This search looks for a surface energy of 2.8 J/m², within 0.1 J/m², among 11 films with (010) faces that contain tungsten, calculating one candidate at a time with PET-MAD-S 1.6 in UPET 0.3.1.

The table lists the mean nearest-neighbour distance for each candidate, taken from earlier calculations.

```
candidate      crystal structure    film  mean nearest-neighbour distance (Å)
NbW(010)                    Cmmm  11.2 Å                                2.739
RuWP2(010)                Pmn2_1  17.4 Å                                2.420
ZrHf2WC4(010)               C2/m   6.4 Å                                2.109
W2MoN3(010)                   Cm   8.6 Å                                2.108
W3Mo(010)                   Immm   6.8 Å                                2.679
NbWO4(010)                  Cmmm  14.1 Å                                1.966
W2Si3Ge(010)                Amm2   9.1 Å                                2.550
WSiGe(010)                  Pmmn  12.1 Å                                2.582
SrW2O6(010)                 C2/m  17.6 Å                                1.940
Ca2WN2(010)                 C2/m   5.2 Å                                2.094
ZrWN2O2(010)                  Pc  10.2 Å                                1.922
```

In earlier results for films with (010) faces that contain tungsten, those with a larger mean nearest-neighbour distance mostly have a higher surface energy. The choice of candidate follows this trend. The first candidate is NbWO4(010), with a surface energy of 1.4 J/m². This is too low, so the next candidate has a larger mean nearest-neighbour distance: RuWP2(010), at 2.420 Å. It gives 2.4 J/m². Drawing a straight line through the two latest points gives a mean nearest-neighbour distance near 2.602 Å, so WSiGe(010) (2.582 Å) is next. It gives 1.7 J/m². The result for WSiGe(010) moved away from the target, against the rule of thumb, so the mean nearest-neighbour distance is not all that counts. The search goes on. A larger mean nearest-neighbour distance should raise the result, so NbW(010) (2.739 Å) follows and gives 2.8 J/m². With this result, the crystal sought is found after four runs.